Finding the share of Al replaced by Ga that gives Al2AsP (Pmc2_1) the wanted lattice parameter b

The task was to determine the share of Al replaced by Ga that brings the lattice parameter b of Al2AsP (Pmc2_1) to 6.7790 Å within 0.0060 Å. I used GFN1-xTB in tblite 0.8.0 for this. Only the settings 0, 25, 50 and 75 % can be run, and no values in between.

The calculation at 75 %, the first of the series, gave 6.8993 Å.

With the extreme setting of the first run giving too high a result, every remaining candidate lay on a single side of it. Of these, 25 % was tried next, and the calculation returned 6.8125 Å.

A linear estimate from the last two runs places the target at about 6 %. I ran the nearest available setting, 0 %, and obtained 6.7762 Å.

With this result the target is met within the tolerance, after three runs.